The target is a minimum direct gap of 1.71 eV for GaAlP2 (P-4m2), with a tolerance of 0.01 eV, and the setting to be varied is the biaxial strain in the (001) plane. The calculations are done with PBE in VASP. For this question, the available settings are -1, -0.5, 0, +0.5 and +1 %. Runs at any setting in between cannot be made.

As a starting point, a run at -0.5 % yields 1.73 eV. This is too high, and a single run does not show which way the setting should move, so a second run is made at 0 %. It gives 1.71 eV. This is close enough to the target to end the search, which took two runs in total.